The lattice parameter c of NaO3 (I4/mcm) as a function of share of Na replaced by Rb

The goal is a lattice parameter c of 6.15 Å for NaO3 (I4/mcm), within 0.08 Å. We vary the share of Na replaced by Rb and calculate with PBE in SIESTA. Calculations are available only at 0, 25, 50, 75 and 100 %.

The search begins at 50 %, with a result of 7.12 Å. The value lies above the target. A second run, at 25 %, gives 6.66 Å and shows the direction. The value moved the right way but not far enough. Going on to 0 % gives 6.10 Å. This value is close enough to 6.15 Å. The search is complete after three runs. An interpolation between the runs places exactly 6.15 Å at about 2.2 %.